Using PBEsol in VASP, candidates among 12 crystals that contain bromine are calculated one by one until one has an elastic constant C44 within 0.7 GPa of 5.2 GPa.

From earlier calculations, the candidates have the volumes per atom shown in the table.

```
candidate    structure  volume per atom (Å³)
CsBrO3             R3m                  19.6
Rb3I2Br         P4/mmm                  38.9
KHfPBr2          P-6m2                  30.3
Cs2VPbBr6        Fm-3m                  33.9
CaBr2         fluorite                  29.2
KSn2AsBr2        P-6m2                  30.1
Cs2Cd2I3Br3       R-3m                  37.0
GdBrO           P4/nmm                  20.4
RbTiPBr2         P-6m2                  28.9
Cs3Rb2I3Br2     I4/mmm                  49.5
Cs2SnBr4Cl2     I4/mmm                  33.8
LiBr         rock salt                  19.8
```

For crystals that contain bromine, earlier results suggest that a larger volume per atom mostly comes with a lower elastic constant C44. The candidates are picked with this in mind.

For KHfPBr2, the first candidate, the calculation gives 18.1 GPa. That is too high, so a crystal with a larger volume per atom comes next: Cs3Rb2I3Br2, with a volume per atom of 49.5 Å³. It gives 2.6 GPa. The result lies below the target, so Cs2Cd2I3Br3, whose volume per atom is smaller at 37.0 Å³, is tried. It gives 13.5 GPa. The result lies above the target, so Rb3I2Br, whose volume per atom is larger at 38.9 Å³, is tried. It gives 5.2 GPa. The search therefore ends here, after four runs, with the crystal that reaches 5.2 GPa.